## Screening crystals that contain scandium by minimum direct gap

Here we search among 10 crystals that contain scandium for one with a minimum direct gap of 3.0 eV, within 0.1 eV. Each candidate is calculated in turn with PBEsol in CP2K.

Before starting, we gather the formation energies of the candidates from earlier calculations, as shown in the table below.

```json
[
  {"candidate": "CsScTeSe (Pmm2)", "formation energy (eV/atom)": -1.151},
  {"candidate": "ScGaO3 (R32)", "formation energy (eV/atom)": -2.709},
  {"candidate": "LuScO3 (P3m1)", "formation energy (eV/atom)": -3.555},
  {"candidate": "Y3Sc2AlN6 (Cm)", "formation energy (eV/atom)": -1.788},
  {"candidate": "SrSc2HfO6 (R32)", "formation energy (eV/atom)": -3.357},
  {"candidate": "KScHf2O6 (P4/mmm)", "formation energy (eV/atom)": -3.110},
  {"candidate": "Sc2Ge2Te5 (P-3m1)", "formation energy (eV/atom)": -0.674},
  {"candidate": "La3YSc4O12 (Im-3m)", "formation energy (eV/atom)": -3.353},
  {"candidate": "ScGaO3 (R-3)", "formation energy (eV/atom)": -2.745},
  {"candidate": "Sr2ScNbO6 (P4/mmm)", "formation energy (eV/atom)": -3.155}
]
```

For crystals that contain scandium, earlier results suggest that the minimum direct gap is mostly smaller where the formation energy is higher. We let this guide the search.

Starting with KScHf2O6, we get 2.2 eV. Since this falls short, the next candidate should have a lower formation energy. We take SrSc2HfO6, with -3.357 eV/atom, and get 2.9 eV. The value agrees with the target within the tolerance, and the search is complete after two runs.